### SiGe2C (R3m): change in volume per atom against pressure

At which pressure does the change in volume per atom of SiGe2C (R3m) come to -8.53 %? The answer is found by calculations with PBE in CP2K. A deviation of up to 0.80 % is accepted. Calculations are restricted to the settings 3, 6, 9 and 12 GPa.

The search starts at 9 GPa. The result is -9.89 %.

The first value falls short of the target. To find the direction, a second run is made at 6 GPa. Its result is -6.10 %. For 6 GPa and 9 GPa, the two results lie on opposite sides of -8.53 %. These settings are neighbours, so no setting in between can be tried. Neither result is within the tolerance. The closer one is -9.89 %, from 9 GPa. Linear interpolation gives an estimate of about 7.9 GPa.